Question: at which biaxial strain in the (001) plane does the band gap of Ru2Si3 (P-4c2) reach 0.85 eV, within 0.01 eV? We answer this with HSE06@PBE calculations in GPAW 26.7.0. Structure relaxation was done separately, with PBEsol. The list of possible settings is fixed: -0.75, 0, +0.75 and +1.5 %. Runs at other settings are not possible.

The first run, at 0 %, gives 0.80 eV. Too low so far. We do not yet know which way to move, so we test -0.75 %. This gives 0.85 eV. This value is close enough to the target of 0.85 eV. The search took two runs.